### Which of the crystals that contain silicon has the wanted longitudinal speed of sound

Out of 14 crystals that contain silicon, we want one whose longitudinal speed of sound comes to 5.6 km/s, with a tolerance of 0.2 km/s. The longitudinal speed of sound is computed with PET-MAD-S 1.6 in UPET 0.3.1, one candidate after another.

For every candidate, the mean atomic mass is known beforehand and listed here.

```json
[
  {"candidate": "Si4SnC5", "structure": "P3m1", "mean atomic mass (u)": 29.11},
  {"candidate": "Si5C7", "structure": "C2", "mean atomic mass (u)": 18.71},
  {"candidate": "HfWSiGeO8", "structure": "P-1", "mean atomic mass (u)": 49.25},
  {"candidate": "Ti4Ta2WMoSi8", "structure": "Amm2", "mean atomic mass (u)": 66.11},
  {"candidate": "NbSi2", "structure": "P6_222", "mean atomic mass (u)": 49.69},
  {"candidate": "ZrMoSiC", "structure": "R3m", "mean atomic mass (u)": 56.82},
  {"candidate": "Si9Ge5", "structure": "Cm", "mean atomic mass (u)": 43.99},
  {"candidate": "CuAu3Si4", "structure": "P2/m", "mean atomic mass (u)": 95.85},
  {"candidate": "Si2Ge3SnN8", "structure": "Pm", "mean atomic mass (u)": 36.06},
  {"candidate": "Cu2HgSiSe4", "structure": "I-42m", "mean atomic mass (u)": 83.96},
  {"candidate": "Ti6VW3Si6", "structure": "P312", "mean atomic mass (u)": 66.14},
  {"candidate": "Si5Sn", "structure": "R32", "mean atomic mass (u)": 43.19},
  {"candidate": "Si5SnN8", "structure": "Pm", "mean atomic mass (u)": 26.51},
  {"candidate": "HfTa2SiC4", "structure": "P3m1", "mean atomic mass (u)": 77.06}
]
```

For crystals that contain silicon, earlier results suggest that the mean atomic mass and the longitudinal speed of sound move in opposite directions: a higher mean atomic mass mostly means a lower longitudinal speed of sound. The choice of candidate follows this rule. First we calculate Si4SnC5 and get 9.7 km/s. We are above the target. The next crystal, Ti6VW3Si6, has a higher mean atomic mass (66.14 u) and gives 6.5 km/s. The last two results give a linear estimate of about 76.55 u for the mean atomic mass. Of the crystals still left, HfTa2SiC4 is closest at 77.06 u. Its result is 5.7 km/s. That matches the target within the tolerance, and the search ends with this crystal.